At what share of Hg replaced by Zn does the band gap of Mg2Hg2Te3Se (Pmm2) come to 1.4 eV, within 0.1 eV? To find out, we ran PBE calculations in GPAW at several settings. Runs are only possible at the following settings: 25, 50, 75 and 100 %.

The search begins at 25 %, where the value is 0.7 eV. The first run used the setting at the very end of the range, and its result came out too low. That leaves only the settings on one side of it, so the next run used 75 %, which gave 1.1 eV. The change was in the right direction but not large enough, so the next run at 100 % goes further and gives 1.4 eV. The result is within the tolerance, which completes the search after three runs.